Among 13 crystals that contain phosphorus, a crystal with a density of 6.3 g/cm³, within 0.1 g/cm³, was sought. Candidates were calculated one after another using PBEsol in VASP.

The candidates and their known mean atomic mass were as follows.

| candidate | mean atomic mass (u) |
|---|---|
| In3AsP2 (P-3m1) | 80 |
| Al2Ga6As7P (P3m1) | 64 |
| AlInB4P3N3 (Cm) | 27 |
| KMnP (P4/nmm) | 42 |
| Al2GaIn3As3P3 (Cm) | 65 |
| Ga2InSbAsP (Pmm2) | 80 |
| InP (NiAs type) | 73 |
| In6SbAs2P3 (P3m1) | 88 |
| BaPSe3 (P2_1/c) | 81 |
| ZnHgPI (Pmm2) | 106 |
| B3AsP2 (P3m1) | 28 |
| CrCoP (Pnma) | 47 |
| Au3P (P-3m1) | 155 |

In earlier results for crystals that contain phosphorus, a higher density was mostly found where the mean atomic mass was higher. This trend guided the search. Au3P was calculated first and gave 14.6 g/cm³. To bring the value down toward the target, Al2GaIn3As3P3 was taken next for its lower mean atomic mass of 65 u. The result was 4.5 g/cm³. The last two results, joined by a straight line, suggested a mean atomic mass of about 81 u. The next run was therefore for BaPSe3, at 81 u, and gave 4.8 g/cm³. Being too low, the value called for a crystal with a higher mean atomic mass. ZnHgPI, at 106 u, was chosen and gave 6.3 g/cm³. Its result lay close enough to the target of 6.3 g/cm³, so this was the crystal that was looked for.